At which shear strain between [010] and [100] does the minimum direct gap of AlGaHgS4 (P2) reach 1.829 eV, within 0.004 eV? We answer this with PBEsol calculations in VASP. Runs can be performed at 0, +1.5, +3 and +4.5 %, but not at any intermediate setting.

At 0 %, the first result is 1.866 eV. The first run used an end setting of the range and gave a value that is too high, so only settings on one side remain. We therefore continue with +1.5 %, which gives 1.859 eV.

The trend is right but the step was too short, so we run at +3 % and get 1.827 eV. The result falls within the tolerance, and no further runs are needed. By interpolation, the setting for exactly 1.829 eV is close to +2.91 %.